This section describes a search among 13 crystals that contain titanium for a minimum direct gap of 1.1 eV (tolerance 0.1 eV). Candidates were calculated sequentially with LDA in the unnamed code. The following table lists, for each candidate, the mean nearest-neighbour distance established in earlier calculations.

\begin{tabular}{lrr}
\hline
candidate & structure & mean nearest-neighbour distance (Å) \\
\hline
Ti3SnC4 & P-43m & 2.036 \\
Ba2HfTiO6 & P4/mmm & 2.147 \\
ZrTiO4 & I-4m2 & 1.961 \\
Sr2ZrTiO6 & P4/mmm & 2.112 \\
Cs2TiIBrCl4 & I4mm & 2.655 \\
BaSrTiSnO6 & Pmm2 & 2.092 \\
BaHfTi2O7 & Imma & 1.992 \\
TiO2 & P4\_2/nmc & 1.878 \\
CaTiF6 & Fm-3m & 1.895 \\
SrTiSeO2 & Pmm2 & 2.158 \\
TiO2 & rutile & 1.928 \\
Li8TiO6 & P6\_3cm & 1.869 \\
SrTiSnPbO6 & Pmm2 & 2.046 \\
\hline
\end{tabular}

Earlier results for crystals that contain titanium show that those with a larger mean nearest-neighbour distance mostly have a smaller minimum direct gap, and this trend was used to guide the choice of candidates.

The first calculation, for BaHfTi2O7, yields a minimum direct gap of 2.6 eV. This is too high, so a crystal with a larger mean nearest-neighbour distance was chosen next: SrTiSeO2, with a mean nearest-neighbour distance of 2.158 Å. It gives 1.1 eV. Its value matches the target of 1.1 eV within the tolerance, so this is the crystal being looked for.